Target: a mean nearest-neighbour distance of 2.415 Å for Al5InAs3P3 (P1), within 0.001 Å. Calculations with PBEsol in VASP search over strain along [100] under uniaxial stress. Available settings for runs: 0, +1.2, +2.4 and +3.6 %, and none in between.

At 0 %, the result is 2.404 Å.

Because stretching a crystal usually moves its atoms apart, a value that is too low points to +2.4 %. That setting gives 2.412 Å.

The last two runs, joined by a straight line, point to about +3.3 %. +3.6 % is the closest available and gives 2.415 Å.

That meets the target of 2.415 Å within tolerance. The search stops here, after three runs.